# Picking a crystal by its density from crystals of two elements

The goal is a density of 14.713 g/cm³, to within 0.500 g/cm³, among 12 crystals of two elements. Candidates are calculated one after another with MS2 in VASP.

The mean atomic mass of each candidate, known beforehand, is listed below.

| candidate | structure | mean atomic mass (u) |
|---|---|---|
| Al2Ni | CdI2 type | 38 |
| Ca2La | cubic Laves | 73 |
| B6As | R-3m | 20 |
| TaN | rock salt | 97 |
| Nb2O5 | I4/mmm | 38 |
| BiSb | NiAs type | 165 |
| AlAu2 | I4/mmm | 140 |
| WN | WC type | 99 |
| Mg3Sb2 | P-3m1 | 63 |
| SnO2 | P6_222 | 50 |
| YGa2 | P6/mmm | 76 |
| GeSe | rock salt | 76 |

Among crystals of two elements, a higher mean atomic mass has mostly gone with a higher density in earlier results, and the search uses this. The first candidate is Al2Ni, with a density of 4.639 g/cm³. The value falls short of the target, so the next candidate has a higher mean atomic mass. AlAu2, at 140 u, gives 14.527 g/cm³. This crystal is the one sought, and the search ends here.